The aim is to find the strain along [001] under uniaxial stress at which the effective hole mass of TaVMoO8 (Cm) reaches 2.38 mₑ, to within 0.01 mₑ. Calculations with r2SCAN in VASP 6.6.1 are used for this. The choice of setting is confined to -2, -1, 0, +1 and +2 %.

Starting at 0 % gives 2.29 mₑ. Too low, but a single run cannot show which way to go. A second run at +2 % gives 2.39 mₑ. This is within the tolerance, so the search ends.